## Search among crystals that contain lead for a given formation energy

We screen 12 crystals that contain lead for a formation energy of -0.978 eV/atom, within 0.090 eV/atom, calculating one candidate after another with r2SCAN in VASP 6.6.1.

Each candidate's mean nearest-neighbour distance, as obtained in earlier calculations, is given in the table.

```
candidate,mean nearest-neighbour distance (Å)
YbPd2Pb2 (I4/mmm),2.863
TiPbS3 (cubic perovskite),2.577
ZnSn2Pb3Se6 (P4mm),2.782
Cs2Pb3Bi (R-3m),3.632
La2TiPbO6 (R-3),2.108
Zr3SnPb2O9 (P4/mmm),2.249
HgPb3Te4 (Pm-3m),3.219
Rb2PbPBr (Cmmm),3.044
ThRu2Pb2 (I4/mmm),2.818
Cs2SnPbBr2Cl4 (I4/mmm),3.050
ThPb (P4/mmm),3.435
CdPb3Te2Se2 (Cm),3.022
```

Among crystals that contain lead, a larger mean nearest-neighbour distance has mostly gone with a higher formation energy in earlier results. The search uses this as a guide.

1. CdPb3Te2Se2 comes first and gives -0.557 eV/atom.
2. Too high, so we move to a smaller mean nearest-neighbour distance: ThRu2Pb2, with 2.818 Å, gives 0.087 eV/atom.
3. With ThRu2Pb2, the result moved away from the target despite its mean nearest-neighbour distance. The mean nearest-neighbour distance is thus only a partial guide, and the search proceeds. Since the value exceeds the target, Zr3SnPb2O9 follows, with a smaller mean nearest-neighbour distance (2.249 Å) and a result of -2.646 eV/atom.
4. A straight line through the last two results puts the target at a mean nearest-neighbour distance of about 2.596 Å. Of those left, TiPbS3 comes nearest (2.577 Å) and gives -0.946 eV/atom.

This crystal satisfies the target within tolerance and is the one sought.